# Finding the right density of states near the Fermi level among films that contain cobalt

Which of 14 films that contain cobalt had a density of states near the Fermi level of 0.667 states/eV per atom, within 0.030 states/eV per atom? The density of states near the Fermi level was calculated for one candidate at a time with PBE in Quantum ESPRESSO 7.5.

For each candidate, the mean nearest-neighbour distance was known from previous calculations. These values are collected in the following table.

| candidate | crystal structure | film | mean nearest-neighbour distance (Å) |
|---|---|---|---|
| CoRh(11-20) | WC type | 8.0 Å | 2.49 |
| CoCu(10-10) | P-3m1 | 6.5 Å | 2.45 |
| MnCoPd2(110) | Pmmm | 8.9 Å | 2.57 |
| CoNiAs2(11-20) | P-3m1 | 7.2 Å | 2.33 |
| CoCuSiGe(010) | Pmn2_1 | 5.6 Å | 2.35 |
| Co3W(111) | Cu3Au type | 6.2 Å | 2.50 |
| CoSi2(111) | fluorite | 18.6 Å | 2.31 |
| Fe2CoPd(110) | P4/mmm | 5.8 Å | 2.47 |
| CoTe2(110) | Pa-3 | 4.4 Å | 2.47 |
| Co2NiSi6(101) | I4/mmm | 7.4 Å | 2.30 |
| ZrHfCo4Si4(010) | C2/m | 7.5 Å | 2.34 |
| CoNiSi2(010) | Pmc2_1 | 17.5 Å | 2.26 |
| SrCo2SeC(100) | I4mm | 5.4 Å | 2.14 |
| Co3Ni2Si5(110) | – | 10 Å, Ni at the surface | 2.38 |

Earlier results for films that contain cobalt showed that those with a larger mean nearest-neighbour distance mostly had a higher density of states near the Fermi level, and this guided the choice.

First came Co2NiSi6(101), and its density of states near the Fermi level turned out to be 0.456 states/eV per atom.

That was too low, so the next candidate had a larger mean nearest-neighbour distance: Co3Ni2Si5(110), with 2.38 Å. It gave 0.668 states/eV per atom.

This crystal met the target, and the search ended there.